Target: a band gap of 0.294 eV for Al2Ga3Sb2As3 (I-4m2), within 0.010 eV. The setting varied is pressure, and each run uses PBE in Quantum ESPRESSO. No settings other than 0, 1.5, 3 and 6 GPa are available for calculation.

The search starts at 6 GPa, which gives 0.476 eV. The first run used a setting at one end of the available range, and its value was too high. Only settings on one side therefore remain, and the next is 3 GPa, which gives 0.373 eV. The straight line through the two most recent runs meets the target at about 0.7 GPa. At 0 GPa, the nearest setting, the result is 0.180 eV. By a linear estimate the target lies at about 1.8 GPa. The nearest setting is 1.5 GPa, and it returns 0.289 eV. The result is close enough to the target, and no further runs are needed.

The table below gives every run, in chronological order.

| pressure (GPa) | band gap (eV) |
|---|---|
| 6 | 0.476 |
| 3 | 0.373 |
| 0 | 0.180 |
| 1.5 | 0.289 |